This section determines the biaxial strain in the (001) plane that brings the density of TiSi2 (Fddd) to 3.948 g/cm³ within 0.005 g/cm³. The calculations use PBE in GPAW 26.7.0. Our calculations admit no settings other than 0, +0.5, +1 and +1.5 %.

A first calculation at +1 % returns 3.980 g/cm³. So far the value is too high. Given that stretching a crystal usually lowers its density, the search turns to +1.5 %, where the calculation yields 3.945 g/cm³. Here the result reaches the target of 3.948 g/cm³ within the tolerance, and the search ends.